Which share of Ga replaced by Ge brings GaAlN2 (R-3m) to the wanted maximum gap near the Fermi level?

Our target is a maximum gap near the Fermi level of 3.0 eV for GaAlN2 (R-3m), within 0.1 eV. We vary the share of Ga replaced by Ge and calculate each setting with r2SCAN in VASP. At present the workflow accepts just the settings 0, 6.25, 12.5 and 25 %.

The first result is 1.7 eV, at 12.5 %.

Too low so far. To learn which way to go, we add a run at 0 %, which gives 3.0 eV.

This lies within the tolerance, and the search closes after two runs.